Calculations with PBE in CP2K 2026.2 are used to find the biaxial strain in the (010) plane at which the band gap of Ca3In2As4 (Pnnm) comes to 0.31 eV, allowing a deviation of 0.01 eV. These calculations start from structures that had been relaxed with PBEsol. It should be understood that results can be obtained solely at -3, -1.5, 0 and +1.5 %.

The search begins at +1.5 %, where the value obtained is 0.16 eV.

A value that is too low at the extreme setting used first confines the search to one side. Accordingly, the next run is made at -1.5 % and gives 0.28 eV.

Although the change moved toward the target, it fell short, so the search proceeds further, to -3 %. The result there is 0.32 eV.

The result is thus close enough to the target, and the search is complete after three runs.

Interpolated between the runs, the exact target of 0.31 eV lies at approximately -2.62 %.